Goal: find the pressure at which the lattice parameter a of NiSi3P4 (I-42m) equals 5.15 Å to within 0.01 Å. Method: MACE-MPA-0 calculations in MACE 0.3.16. Runs can be done at 0, 2, 4 and 6 GPa, and at no other setting.

The first run, at 0 GPa, gives 5.19 Å. At this point the result is too high. It is known that pressure usually shortens the lattice parameters. Applying this, the next setting is 4 GPa, and the run gives 5.13 Å.

The linear estimate from the last two runs is about 2.7 GPa. At 2 GPa, the nearest available setting, the result is 5.15 Å. This result is within the tolerance, and the search ends after three runs.

For reference, the runs described so far are given below in the order of calculation.

```
pressure (GPa),a (Å)
0,5.19
4,5.13
2,5.15
```